### Crystals with the hcp structure: screening for a target maximum zone-centre phonon frequency without LO shift

We search 14 crystals with the hcp structure for one with a maximum zone-centre phonon frequency without LO shift of 245.73 cm⁻¹, within 6.00 cm⁻¹, and calculate the maximum zone-centre phonon frequency without LO shift with MACE-MPA-0 in MACE 0.3.16 for one candidate at a time. For each candidate, the mean nearest-neighbour distance is already known from earlier calculations:

| candidate | mean nearest-neighbour distance (Å) |
|---|---|
| Lu | 3.416 |
| Nb | 2.861 |
| Co | 2.476 |
| Ir | 2.727 |
| Mo | 2.755 |
| Ta | 2.892 |
| Yb | 3.837 |
| Re | 2.755 |
| Mn | 2.495 |
| Au | 2.937 |
| Ag | 2.940 |
| Hf | 3.132 |
| Y | 3.530 |
| W | 2.759 |

For crystals with the hcp structure, earlier results show that the maximum zone-centre phonon frequency without LO shift mostly falls as the mean nearest-neighbour distance rises, with a larger mean nearest-neighbour distance giving a lower maximum zone-centre phonon frequency without LO shift. This steers the search. First we calculate Yb and obtain 63.60 cm⁻¹. Too low. We therefore turn to Co, whose mean nearest-neighbour distance is smaller at 2.476 Å, and obtain 245.62 cm⁻¹. The result identifies this crystal as the one sought, which completes the search.